The aim is to identify, among 13 crystals of space group P3m1, a crystal with a minimum direct gap of 0.927 eV within 0.100 eV, calculating the minimum direct gap of one candidate after another with WC in ABINIT 10.8.3. The crystal structures used here had been relaxed beforehand with PBEsol.

Already known for all of them, the mean atomic mass is shown in the following table.

```
candidate  mean atomic mass (u)
YAlO3                     32.78
SiGe                      50.36
MgCd2S3                   57.55
Al4AsP3                   34.47
YScAlN3                   33.81
Zn4TeS3                   60.66
MgHg2S3                   86.94
Al3Sb2As                  66.56
GaAlP2                    39.66
YScO3                     36.37
Mg4TeS3                   40.12
Al4Sb3As                  68.52
Zn3TeSeS                  72.46
```

Earlier results for crystals of space group P3m1 show that those with a higher mean atomic mass mostly have a smaller minimum direct gap, and this guides the choice of candidates.

The crystal YScO3 comes first, and its minimum direct gap turns out to be 4.045 eV. To bring the result down, a crystal with a higher mean atomic mass is needed, and MgHg2S3, with a mean atomic mass of 86.94 u, gives 0.190 eV. Following a straight line through the last two results, the target should lie at a mean atomic mass of about 77.27 u. The nearest candidate still available is Zn3TeSeS, with 72.46 u, and it gives 0.314 eV. Since the result lies below the target, the next candidate should have a lower mean atomic mass. The crystal Zn4TeS3, with 60.66 u, gives 0.150 eV. For Zn4TeS3 the result departed from the target against expectation, showing that the mean atomic mass is only part of the picture. The search carries on from here. As the result is too low, the search moves to a lower mean atomic mass and takes SiGe (50.36 u), which comes out at 0.953 eV. With this the result falls inside the tolerance, which identifies the crystal that was looked for.